### Searching films that contain platinum for a wanted density of states near the Fermi level

Using SIESTA 5.4.2 with WC, I went through 11 films that contain platinum one at a time to find one with a density of states near the Fermi level of 1.45 states/eV per atom, within 0.04 states/eV per atom. Here is the mean nearest-neighbour distance for each candidate, taken from earlier calculations.

```
candidate      crystal structure                     film  mean nearest-neighbour distance (Å)
PdPtRh2(110)                   –   8 Å, Pt at the surface                                2.674
MnFePt2(110)                   –   8 Å, Mn at the surface                                2.654
Cu3AgPt(001)                   –  13 Å, Ag at the surface                                2.562
FePt(110)                      –   8 Å, Fe at the surface                                2.622
Cu4Pt(001)                     –  13 Å, Cu at the surface                                2.497
NiPtSi2(010)              Pmn2_1                   10.8 Å                                2.341
FePt2Ru(110)                   –   8 Å, Ru at the surface                                2.605
FeCoPt2(110)                   –   8 Å, Co at the surface                                2.541
PdPtSiGe(100)             Pmn2_1                    7.2 Å                                2.420
PtSn2(111)              fluorite                   14.9 Å                                2.785
NiCu3Pt(001)                   –  13 Å, Ni at the surface                                2.461
```

For films that contain platinum, previous results show the density of states near the Fermi level is mostly higher where the mean nearest-neighbour distance is larger. We use this to pick the next candidate.

Candidate 1 is PdPtSiGe(100), with a density of states near the Fermi level of 0.39 states/eV per atom.

That's too low, so next is a crystal with a larger mean nearest-neighbour distance: PdPtRh2(110), at 2.674 Å. It gives 1.96 states/eV per atom.

A straight line through the last two results puts the target at a mean nearest-neighbour distance of about 2.591 Å. Among the remaining candidates, FePt2Ru(110) comes nearest, at 2.605 Å. It gives 1.47 states/eV per atom.

So this crystal is the one, and no further candidates need checking.